The task: find the strain along [100] under uniaxial stress that gives CuBiSeO (P4/nmm) a uniaxial stress of 0.977 GPa, within 0.100 GPa. We use PET-MAD-S 1.6 in UPET. Only the settings -1.6, -0.8, +0.8 and +1.6 % are available for a run, and the search stays within them.

Starting at +0.8 %, we find 0.711 GPa. The current result is too low. Since more stretching needs more tensile stress, the next run moves to +1.6 %, which gives 1.411 GPa. Between +0.8 % and +1.6 %, which sit next to each other among the settings, the result crosses 0.977 GPa. Neither value lies within the tolerance, so the search ends without a match. +0.8 % gives the nearest result, 0.711 GPa. Interpolating linearly, the target falls at about +1.10 %.